For Ga2AsP (P-4m2), I want to know at which biaxial strain in the (001) plane the mean nearest-neighbour distance equals 2.383 Å to within 0.001 Å. I run UPET with PET-OMAD-S at a series of settings to find out. I can only run calculations at the following settings: -0.5, 0, +0.5 and +1 %.

My first calculation was at +1 %. The result is 2.396 Å. The value so far was too high. Since stretching a crystal usually moves its atoms apart, I moved to 0 %, on the side this points to, and obtained 2.388 Å.

Drawing a straight line through the last two results, I estimate the target at roughly -0.62 %. I ran the closest available setting, -0.5 %, and got 2.384 Å. This result lies within the tolerance, and I ended the search at this point.